For 10 crystals that contain gallium, the question is which one reaches a band gap of 0.68 eV within 0.04 eV. One candidate after another is calculated with PBEsol, using Quantum ESPRESSO. Each candidate's mean atomic mass, known beforehand, is given in the following table.

| candidate | mean atomic mass (u) |
|---|---|
| AlGaIn3Sb5 (R3m) | 105.00 |
| GaCuSeO (P3m1) | 57.06 |
| Al3Ga5As4P4 (R3m) | 53.32 |
| Ga3In2As4P (R3m) | 76.95 |
| YGaSb2 (C222_1) | 100.54 |
| Ga3BP2N2 (P-4m2) | 38.74 |
| YAlGa2As4 (Pm) | 69.38 |
| Sc5GaN6 (Amm2) | 31.55 |
| AlGaIn2S5O (Cm) | 50.26 |
| Al3GaP4 (Cm) | 34.32 |

For crystals that contain gallium, earlier results indicate that the band gap is mostly smaller where the mean atomic mass is higher. This trend guides the choice.

1. The search starts with Ga3In2As4P, whose band gap is found to be 0.00 eV.
2. Since the result falls short of the target, the next candidate is Ga3BP2N2, with a lower mean atomic mass of 38.74 u. Its result is 0.21 eV.
3. A lower mean atomic mass is needed after this low result, and Sc5GaN6, at 31.55 u, is calculated next, giving 0.69 eV.

Since its value falls within the tolerance, this crystal is the one sought.